## Formation energy across crystals of four elements: a search for a target value

Which of 15 crystals of four elements has a formation energy of -0.879 eV/atom, within 0.080 eV/atom? We calculate the formation energy candidate by candidate with PBEsol in VASP 6.6.1. The table below lists the volume per atom of each candidate from earlier calculations.

| candidate | volume per atom (Å³) |
|---|---|
| K2SeI3Br3 (R3m) | 35.347 |
| AlCd2AuSe4 (I-42m) | 25.990 |
| Mg2Zn3CdS6 (P31m) | 21.189 |
| SrCaAsBr (P4/mmm) | 28.440 |
| ZnCu2SiO4 (P-3m1) | 10.652 |
| Pb8TeSe3S4 (Pm) | 27.624 |
| Zn4Cd4Te7Se (P3m1) | 30.246 |
| MgCdHg2Te4 (Pc) | 34.232 |
| Li2TaOsO6 (R3) | 10.323 |
| ZrNbSi2N4 (Cmmm) | 10.652 |
| Na4ZnCdS4 (I222) | 22.112 |
| Rb3KZnP2 (R3m) | 36.196 |
| Sr2VAsO6 (P4/mmm) | 11.601 |
| CaLa2SnO6 (P2_1/c) | 14.157 |
| LiMgAuSn (F-43m) | 17.965 |

Earlier results indicate that, among crystals of four elements, the formation energy is mostly higher when the volume per atom is larger. We let this guide the search.

The first candidate is Mg2Zn3CdS6, and its formation energy comes out as -0.961 eV/atom. The result lies below the target. We move to a larger volume per atom and choose AlCd2AuSe4 (25.990 Å³), which yields -0.499 eV/atom. A straight line through the last two results puts the target at a volume per atom of about 22.041 Å³. Among the remaining candidates Na4ZnCdS4 comes nearest (22.112 Å³), and it gives -0.930 eV/atom. This crystal matches the target of -0.879 eV/atom, and the search stops after three runs.